This entry searches 10 films that contain silicon for a work function of 4.873 eV, allowing a deviation of 0.020 eV. Each candidate is calculated separately with PBE in the unnamed code.

The table below gives, for each candidate, the mean nearest-neighbour distance obtained in earlier calculations.

```
candidate        crystal structure                     film  mean nearest-neighbour distance (Å)
Si3Ge4Sn2C(010)               Imm2                    4.0 Å                                2.441
WSi3C4(11-20)                 P3m1                    7.8 Å                                1.860
Ba3Al2Si2(010)                   –  10 Å, Ba at the surface                                2.882
CoPtSi4(11-20)                R-3m                    5.9 Å                                2.312
NiSi(100)                     Pnma                   13.0 Å                                2.286
SiGe2Pb(11-20)                P3m1                    6.3 Å                                2.515
W2MoSi6(010)                  Fmmm                   15.7 Å                                2.578
Hf3PdSi4(100)                    –  14 Å, Pd at the surface                                2.541
ZrTiSi2Ge2(110)               F222                    4.4 Å                                2.566
FeCoNi2Si4(110)                  –   9 Å, Fe at the surface                                2.326
```

The choice follows a trend seen in earlier results for films that contain silicon, in which a larger mean nearest-neighbour distance mostly goes with a smaller work function.

1. Starting with Hf3PdSi4(100), one obtains a work function of 4.711 eV.
2. Since the value is too low, Si3Ge4Sn2C(010) is calculated next, its mean nearest-neighbour distance (2.441 Å) being smaller. The result is 4.349 eV.
3. The result for Si3Ge4Sn2C(010) moved away from the target, contrary to the rule of thumb. The mean nearest-neighbour distance is therefore not the only factor, and the search continues. Being too low, this result points to a crystal with a smaller mean nearest-neighbour distance. The choice falls on NiSi(100) (2.286 Å), which yields 4.859 eV.

This crystal is the one sought, and the search concludes after three runs.